# Adjusting share of Al replaced by In to reach a set band gap for Al2AsP (Cm)

For Al2AsP (Cm), the share of Al replaced by In giving a band gap of 1.486 eV within 0.010 eV is sought by calculation (PW91, VASP 6.6.1). Structures: relaxed with PBE before these calculations. Settings that can be run are limited to 0, 16.7, 50, 83.3 and 100 %.

Run 1, at 0 %, gives 1.519 eV. The starting setting was the end of the available range, and its value was too high. The search can move in one direction only. Next: 16.7 %, giving 1.482 eV. The target was 1.486 eV, and this result is within tolerance. Done.